# Searching crystals of space group P4mm for a target formation energy

The question is which of 13 crystals of space group P4mm reaches a formation energy of −0.78 eV/atom, within 0.10 eV/atom. I compute the candidates one by one with r2SCAN in the unnamed plane-wave code. The mean nearest-neighbour distance of each candidate is known from earlier calculations and is listed below.

```
candidate  mean nearest-neighbour distance (Å)
Zr2Ge2SeO                               2.5628
TiSnPb2O6                               2.0509
CaTi2PbO6                               1.9847
ZrTaNbRu3                               2.7190
TaV2MoGe2                               2.5642
HfTaNbRu3                               2.7233
K2TaNbO6                                2.1092
CoSbO3                                  1.9379
Mn2Ni3Ir3                               2.5511
TaW2Mo                                  2.7531
TiAlCoRh                                2.5448
SrZn2AsP                                2.5685
TiTaNbRu3                               2.6677
```

For crystals of space group P4mm, a larger mean nearest-neighbour distance has mostly gone with a higher formation energy in earlier results, and this guided my choice.

I start with Zr2Ge2SeO, whose formation energy comes out at −1.30 eV/atom. Since the value is below the target, I choose HfTaNbRu3, whose mean nearest-neighbour distance is larger at 2.7233 Å. Its result is −0.47 eV/atom. Drawing a straight line through the last two results, I expect the target at a mean nearest-neighbour distance of about 2.6634 Å. TiTaNbRu3, with 2.6677 Å, is nearest and gives −0.50 eV/atom. To bring the value down, I pick SrZn2AsP, with a smaller mean nearest-neighbour distance (2.5685 Å), and get −0.70 eV/atom. This crystal meets the target of −0.78 eV/atom, which ends the search.